## A search among crystals of space group C2/m that contain nitrogen for a given minimum direct gap

Which of 11 crystals of space group C2/m that contain nitrogen has a minimum direct gap of 0.536 eV, within 0.050 eV? The minimum direct gap is calculated for one candidate at a time, with PBE in CP2K. All structures come from an earlier relaxation with r2SCAN. All candidates have a known mean atomic mass. The table gives these values.

| candidate | mean atomic mass (u) |
|---|---|
| Sc3InN4 | 38 |
| Y3Al4N7 | 34 |
| AlGa2N3 | 35 |
| Sc2AlN3 | 26 |
| Y2AlN3 | 41 |
| Sc3GaN4 | 33 |
| Sc3AlN4 | 27 |
| AlIn2N3 | 50 |
| Y3Ga4N7 | 46 |
| Y3In4N7 | 59 |
| YSc2In3N6 | 51 |

For crystals of space group C2/m that contain nitrogen, earlier results link the mean atomic mass and the minimum direct gap. A higher mean atomic mass mostly means a larger minimum direct gap. The choice of candidates follows this rule.

The search begins with Y3In4N7. Its minimum direct gap is 1.277 eV. This is too high, so the next candidate has a lower mean atomic mass: Y3Ga4N7, with 46 u. It gives 1.765 eV. Against the rule of thumb, Y3Ga4N7 gives a value further from the target. The mean atomic mass does not tell the whole story. We continue. Since the value is too high, we move to a lower mean atomic mass. The candidate is Sc3AlN4 (27 u), which gives 0.307 eV. A linear estimate from the last two results gives a mean atomic mass of about 30 u. The closest remaining candidate is Sc3GaN4, at 33 u. It gives 0.534 eV. This crystal meets the target. The search took four runs.